Identification of a crystal of prescribed maximum zone-centre phonon frequency without LO shift among crystals with the wurtzite structure

Among 11 crystals with the wurtzite structure, the one with a maximum zone-centre phonon frequency without LO shift of 209.7 cm⁻¹, within 20.0 cm⁻¹, was sought. The maximum zone-centre phonon frequency without LO shift was calculated for one candidate at a time with MACE-MPA-0 in MACE.

The candidates are listed below together with their bulk modulus, as determined in earlier calculations.

```
candidate,bulk modulus (GPa)
MgTe,34.4
WN,223.0
InSb,39.5
InP,65.1
BAs,165.5
InAs,52.6
AlN,175.6
GeC,176.9
GaSb,49.6
InN,112.7
SiSn,66.2
```

In the search, use was made of the tendency, seen in earlier results for crystals with the wurtzite structure, of a higher bulk modulus to go mostly with a higher maximum zone-centre phonon frequency without LO shift. For GeC, the first candidate, the calculation gave 676.8 cm⁻¹. The target having been exceeded, InSb was chosen for its lower bulk modulus of 39.5 GPa. Its calculation gave 173.0 cm⁻¹. A straight line through the last two results indicates a bulk modulus near 49.5 GPa. Among those left, GaSb (49.6 GPa) is nearest and gave 202.7 cm⁻¹. The search was accordingly concluded, this crystal being the one that was looked for.